We look for the strain along [110] under uniaxial stress at which Ni3Si (Cu3Au type) has a mean nearest-neighbour distance of 2.458 Å, within 0.003 Å. The runs use PBE in VASP. The available settings are -2.4, -1.6, -0.8 and 0 %. No other settings can be run.

The first run, at 0 %, gives 2.479 Å.

Because stretching a crystal usually moves its atoms apart, a result that is too high calls for a move toward -0.8 %. That run gives 2.459 Å. This is within the tolerance, so the search ends.